Finding the strain along [010] under uniaxial stress that gives ZrHfTi2O8 (P2) a chosen volume per atom

We want the strain along [010] under uniaxial stress that brings the volume per atom of ZrHfTi2O8 (P2) to 11.247 Å³. A deviation of up to 0.004 Å³ is accepted. The runs use PBEsol, in VASP 6.6.1. Only a fixed set of settings is allowed: 0, +0.5, +1 and +1.5 %.

To begin, we take +1.5 %. This yields 11.271 Å³. The result so far is too high. Physics gives a guide here: stretching a crystal usually gives it more volume. Following it, we choose +0.5 % and obtain 11.218 Å³. On a straight line through the last two results, the target lies at about +1.05 %. At +1 %, the nearest available setting, we get 11.245 Å³. That is close enough to 11.247 Å³. The search stops after three runs.